Calculations with PBEsol in ABINIT are used to track down the biaxial strain in its plane at which the electron affinity of WTeSe (single layer) comes to 3.61 eV, allowing a margin of 0.02 eV. Because runs can only be performed at -2.4, -1.2, 0, +1.2 and +2.4 %, the question comes down to choosing among these settings.

A first calculation at -1.2 % yields 3.53 eV.

Too low, then. With just one result there is no telling which way to turn, so the search tries 0 % next and obtains 3.61 eV.

The run at 0 % gives 3.61 eV, close enough to 3.61 eV. The search is complete.